Among 12 crystals that contain arsenic, a crystal is sought whose density of states near the Fermi level is 0.12 states/eV per atom ± 0.02 states/eV per atom. Candidates are calculated one by one with LDA in VASP. Crystal structures were relaxed beforehand with PBE+D3(BJ). Known mean atomic mass of the candidates:

```
candidate,mean atomic mass (u)
Hf2As2IBr (Pmm2),119
ZrVAs2Cl2 (Pm),60
CrWAs2Cl2 (P-6m2),76
RuWAs2Cl2 (P-6m2),84
NbAsTe2Se2 (P-6m2),97
Fe2AsCl (P4mm),56
As4P3I3 (Cm),77
Sc2Bi2As3I3 (C2/m),111
GaAsSe2S2 (Pm),61
VWAs2Cl2 (P-6m2),76
TaPtAs2I2 (Pm),130
VAsSe2S2 (P3m1),58
```

In earlier results for crystals that contain arsenic, the density of states near the Fermi level mostly falls as the mean atomic mass rises: a higher mean atomic mass goes with a lower density of states near the Fermi level. The candidates are chosen accordingly. The first run, on GaAsSe2S2, yields 0.51 states/eV per atom. The value is above the target, which calls for a higher mean atomic mass. Sc2Bi2As3I3, at 111 u, gives 0.18 states/eV per atom. A straight line through the last two results puts the target at a mean atomic mass of about 120 u. Of the crystals left, Hf2As2IBr comes nearest, with 119 u, and gives 0.11 states/eV per atom. With this result the crystal matches the target of 0.12 states/eV per atom within the tolerance, and the search stops.